Searching crystals that contain indium for a given band gap

Which of these 13 crystals that contain indium has a band gap of 1.12 eV, within 0.07 eV? The band gap is calculated with r2SCAN in VASP, one candidate at a time. Before these calculations, all structures had been relaxed with PBEsol. To guide the choice, the mean atomic mass is known for all candidates:

```
candidate            mean atomic mass (u)
YInN2 (Cm)                          57.94
InBN2 (R3m)                         38.41
InSbS2 (P-6m2)                      75.17
AlGaIn3As5 (Cm)                     81.58
Sc2Al2InN5 (R3m)                    32.87
AlInBN3 (P3m1)                      32.44
Al6Ga4In2As3P9 (P1)                 48.91
ScGa2InB4N8 (C2)                    28.41
ScIn3 (Cu3Au type)                  97.35
In2SbN (Cm)                         91.35
Ga3In2Sb5 (Imm2)                   104.76
Mg4InSb (R-3m)                      55.63
Al2GaInP4 (Cm)                      45.30
```

For crystals that contain indium, earlier results point to a simple pattern: the mean atomic mass and the band gap tend to move in opposite directions. A higher mean atomic mass mostly means a smaller band gap, and the choice follows from that.

The first candidate is AlInBN3, and its band gap comes out as 1.29 eV. Too high. Moving to a higher mean atomic mass, the next choice is InBN2 (38.41 u), which yields 1.14 eV. This crystal is within the tolerance, and the search is complete.